We search 16 crystals that contain nickel for one with a density of 7.2 g/cm³ to within 0.2 g/cm³, running PBEsol calculations in Quantum ESPRESSO 7.5 one candidate at a time.

Here are the candidates together with their known mean atomic mass.

```
candidate           structure  mean atomic mass (u)
YNi2Ge2                I4/mmm                 70.31
LaNiO3       cubic perovskite                 49.12
Ni2Cu2Rh               I4/mmm                 69.48
AlNiCuAg                 P4mm                 64.27
VNi2Sn                Heusler                 71.76
BaNiS2                 P4/nmm                 65.04
Al3CoNiRh                P3m1                 50.25
Ni2SiGe                P2_1/m                 54.53
HfTiNi2O6                  R3                 43.97
Co2NiPt5Si8                Cm                 86.04
CoNi                   P4/mmm                 58.81
Zr2InNiAu                Cmmm                110.59
Ca4CoNiO6                C2/m                 31.16
In8NiCuAg2               P422                104.71
NiIr5                   P-6m2                169.97
AlNi6Cu                P4/mmm                 55.34
```

Among crystals that contain nickel, a higher mean atomic mass has mostly gone with a higher density in earlier results, which helps us decide what to try.

1. Our first calculation is for Zr2InNiAu, and it gives a density of 10.0 g/cm³.
2. We need to come down, so we try a lower mean atomic mass: Co2NiPt5Si8 at 86.04 u, which gives 10.5 g/cm³.
3. With Co2NiPt5Si8, the result went the wrong way, so the mean atomic mass clearly is not the whole story. We keep searching. With the result above the target, the next choice is AlNi6Cu, which has a lower mean atomic mass of 55.34 u. Its result is 8.6 g/cm³.
4. A linear estimate from the last two results points to a mean atomic mass near 32.72 u. Among those left, Ca4CoNiO6 is closest with 31.16 u, and its result is 4.3 g/cm³.
5. From a straight line through the last two points, the target should sit at a mean atomic mass of about 47.47 u. LaNiO3, at 49.12 u, is the closest one left and gives 7.5 g/cm³.
6. Too high. We move to HfTiNi2O6, whose mean atomic mass is lower at 43.97 u, and get 7.0 g/cm³.

That lies close enough to 7.2 g/cm³, so this is the crystal the search was meant to find.